Which of the crystals that contain molybdenum has the maximum zone-centre phonon frequency without LO shift we are after?

The search is for one of 12 crystals that contain molybdenum with a maximum zone-centre phonon frequency without LO shift of 507.8 cm⁻¹, give or take 30.0 cm⁻¹. Each candidate is calculated in turn with PET-OMat-S in UPET. Previous calculations provide a starting point: the mean nearest-neighbour distance of each candidate, shown here.

| candidate | structure | mean nearest-neighbour distance (Å) |
|---|---|---|
| Cr3Mo3Pb2 | R32 | 2.61 |
| Nb2MoO8 | Cmm2 | 1.86 |
| CrMo2N3 | Cmc2_1 | 2.10 |
| NbMo | Cmm2 | 2.75 |
| WMo3 | P2_1/m | 2.65 |
| Ga2MoB2 | Imm2 | 2.04 |
| Cr4MoAs4C | P3m1 | 2.35 |
| MoTeO6 | P4/mmm | 1.90 |
| TaNbMo2 | Cmmm | 2.77 |
| TiMoC | I4_1md | 2.06 |
| Li2ZrMoO6 | R3 | 1.95 |
| Al6CuRuMo | I4mm | 2.53 |

Earlier results for crystals that contain molybdenum offer a useful guide: those with a larger mean nearest-neighbour distance mostly have a lower maximum zone-centre phonon frequency without LO shift.

The search begins with Al6CuRuMo, giving 335.6 cm⁻¹. The value lies below the target. A crystal with a smaller mean nearest-neighbour distance should help, so CrMo2N3 (2.10 Å) is next, giving 623.7 cm⁻¹. A straight line through the last two results puts the target at a mean nearest-neighbour distance of about 2.27 Å. Of the crystals left, Cr4MoAs4C comes closest, at 2.35 Å, and it gives 500.2 cm⁻¹. This crystal fits the target of 507.8 cm⁻¹, and the search ends here.